Matching a target elastic constant C33 among crystals of space group R3m that contain chlorine

To find which of 10 crystals of space group R3m that contain chlorine came to an elastic constant C33 of 35.40 GPa, within 3.00 GPa, candidates were calculated singly in MACE 0.3.16 with MACE-MPA-0.

Earlier calculations had given the formation energy for each candidate, listed in the table below.

```
candidate    formation energy (eV/atom)
NaAgBrCl                         −1.139
Li3Ag2BrCl4                      −1.348
Cu2BiCl                          −0.080
Mg2PCl                           −0.884
Y2Ni3AsCl                        −0.621
LiInAsCl                         −0.921
InAgAsCl                         −0.379
CsRbCl2O6                        −0.935
Y2Ni3SbCl                        −0.553
NaAuBrCl                         −0.928
```

For crystals of space group R3m that contain chlorine, earlier results indicated that the elastic constant C33 was mostly higher where the formation energy was higher. This rule guided the search. First, Y2Ni3SbCl was taken, giving an elastic constant C33 of 96.93 GPa. The value lay above the target, so NaAgBrCl, with a lower formation energy (−1.139 eV/atom), followed. It gave 35.89 GPa. With this result the crystal sought was found, and no further candidates were calculated.